Calculations at the r2SCAN+rVV10 level in VASP 6.6.1 were used to locate the biaxial strain in the (0001) plane at which Mn2P2Se3S3 (R3) attains a density of 3.799 g/cm³, to within 0.006 g/cm³. Runs can be carried out only at -0.5, 0, +0.5 and +1 %, with no intermediate settings.

Starting at 0 %, we obtain 3.840 g/cm³. So far the value is too high. It is known that stretching a crystal usually lowers its density, and the search therefore continues with +0.5 %, for which we obtain 3.811 g/cm³.

The value approaches the target but does not yet reach it. Going further, to +1 %, gives 3.783 g/cm³. Neither +0.5 % nor +1 %, which are adjacent among the available settings, brings the result within the tolerance, even though the target of 3.799 g/cm³ lies between their results. The closest is +0.5 %, with 3.811 g/cm³. On a straight line between the two results, the target would be reached at about +0.71 %.

For completeness, every run discussed in this section is collected in the following table in chronological order.

```
strain (%),density (g/cm³)
0,3.840
0.5,3.811
1,3.783
```